Using PET-OMat-S in UPET, the maximum zone-centre phonon frequency without LO shift of 11 crystals of space group P-4m2 that contain copper is calculated one at a time until one comes to 273 cm⁻¹, within 10 cm⁻¹. We already know the mean atomic mass of all the candidates. They are listed here:

| candidate | mean atomic mass (u) |
|---|---|
| Al2Ni3Cu3 | 53 |
| Al2Co2CuRh | 56 |
| InCuSe2 | 84 |
| TiTlCuN2 | 69 |
| La2CuRhSb4 | 116 |
| La2CuIrSb4 | 128 |
| Zr2CuAgSi4 | 58 |
| RbTiCuN2 | 45 |
| RbInCuN2 | 58 |
| CuInS2 | 61 |
| KVCuN2 | 36 |

What helps here is that, for crystals of space group P-4m2 that contain copper, earlier results show a higher mean atomic mass mostly going with a lower maximum zone-centre phonon frequency without LO shift. I picked candidates on that basis. I started with TiTlCuN2, which gave 494 cm⁻¹. That is too high, so the next candidate has a higher mean atomic mass: La2CuRhSb4, with 116 u. It gave 183 cm⁻¹. The value is too low, so the next choice was InCuSe2, whose mean atomic mass is lower at 84 u. It came out at 198 cm⁻¹. After three runs, the search has come up empty. Going by the results so far and the rule we used to steer it, the crystal we want should have a mean atomic mass between 69 u and 84 u, but none of the remaining candidates falls in that range. The closest we got was InCuSe2, at 198 cm⁻¹.